Mean nearest-neighbour distance across crystals of space group P4mm: finding a suitable candidate

We look among 10 crystals of space group P4mm for one with a mean nearest-neighbour distance of 2.517 Å, to within 0.030 Å. Each candidate is calculated separately with PBE in VASP 6.6.1. The mean atomic mass is already known for every candidate and is listed below.

```
candidate     mean atomic mass (u)
Zn4CdTe4Se                      96
KTaBi2O6                        73
MnBiSO2                         66
ScHf3Al12                       57
ZrHfZn2                        100
Li2Pd4BiAsO8                    53
Fe2Co3Ag3                       77
MnCoPtRu                       103
Mn2Co3Ni3                       58
MgCd2SnO4                       54
```

We rely on a trend seen earlier for crystals of space group P4mm: where the mean atomic mass is higher, the mean nearest-neighbour distance is mostly larger as well. This helps decide which candidate comes next.

1. We start with KTaBi2O6. It gives 2.200 Å.
2. That is below the target, so the next candidate should have a higher mean atomic mass: Zn4CdTe4Se, whose mean atomic mass is 96 u. It gives 2.815 Å.
3. Since the value is too high, the next choice is Fe2Co3Ag3, whose mean atomic mass of 77 u is lower. It yields 2.539 Å.

This crystal meets the target of 2.517 Å within the tolerance, so it is the one we were looking for, found after three runs.